Picking out one of the crystals that contain magnesium by its maximum zone-centre phonon frequency without LO shift

Among 15 crystals that contain magnesium, I looked for one with a maximum zone-centre phonon frequency without LO shift of 191 cm⁻¹ (within 10 cm⁻¹), calculating the candidates one after another with PET-OMAD-S in UPET. From earlier calculations, the volume per atom of each candidate is already known:

| candidate | volume per atom (Å³) |
|---|---|
| Mg6Se5S (Cm) | 25.52 |
| Mg2ZnAg (Heusler) | 17.40 |
| La6MgIn (P4/mmm) | 31.22 |
| Mg2CdWTe6 (I4/m) | 29.34 |
| MgIn4CdS8 (F-43m) | 22.54 |
| MgHgS2 (P4/mmm) | 19.03 |
| Mg6GaSb (Pmm2) | 21.61 |
| YMg2SbC (P4/mmm) | 19.27 |
| Mg4AsNCl2 (I-4m2) | 17.57 |
| MgNiBi (half-Heusler) | 19.67 |
| MgCuS2 (C2/m) | 17.04 |
| La6MgSi (P4/mmm) | 29.48 |
| Mg4AuAs3 (P-6m2) | 21.61 |
| MgZnO2 (P4/mmm) | 9.55 |
| MgInSn2 (Heusler) | 24.80 |

Earlier results for crystals that contain magnesium show that those with a larger volume per atom mostly have a lower maximum zone-centre phonon frequency without LO shift, which helps guide the choice of the next candidate. Starting with MgCuS2, the calculation gives 317 cm⁻¹. As the result lies above the target, the search continues with MgIn4CdS8, where the volume per atom is larger at 22.54 Å³, and obtains 354 cm⁻¹. The result for MgIn4CdS8 moved away from the target, against the rule of thumb, so the volume per atom is evidently not all that matters. The search continues regardless. Being too high, this calls for a candidate with a volume per atom that is larger. Mg2CdWTe6, at 29.34 Å³, gives 185 cm⁻¹. So Mg2CdWTe6 is the answer, giving 185 cm⁻¹, and the search needed three runs.